The task is to find an elastic constant C11 of 110.01 GPa, within 20.00 GPa, among 11 crystals that contain molybdenum. Candidates are calculated one at a time using MACE-MPA-0 in MACE.

The table lists the volume per atom for each candidate, taken from earlier calculations.

| candidate | structure | volume per atom (Å³) |
|---|---|---|
| Ti4W3MoC4N4 | P3m1 | 10.117 |
| TaMo3N4 | P-6m2 | 10.288 |
| Mo5Ge6Pb | P3m1 | 19.350 |
| TiCo6Mo | P-6m2 | 11.645 |
| MnZnAl9Mo | P-6m2 | 16.015 |
| CoRu2Mo | P4/mmm | 13.480 |
| WMo2N3 | P-3m1 | 9.953 |
| Zr2VMoN4 | P4mm | 11.230 |
| TaNbCo8Mo2 | P3m1 | 12.509 |
| Ti2RuMo2 | I4/mmm | 15.485 |
| Hf3Al2MoN2 | P3m1 | 14.969 |

Candidates are chosen using a trend seen in earlier results for crystals that contain molybdenum. Those with a larger volume per atom mostly show a lower elastic constant C11.

We begin with Ti2RuMo2, which gives 410.47 GPa.

Too high. The next choice is Mo5Ge6Pb, whose volume per atom of 19.350 Å³ is larger, and its result is 57.91 GPa.

Since the value is below the target, we turn to MnZnAl9Mo, with a smaller volume per atom of 16.015 Å³. It returns 116.67 GPa.

With 116.67 GPa, MnZnAl9Mo reaches the target of 110.01 GPa after three runs.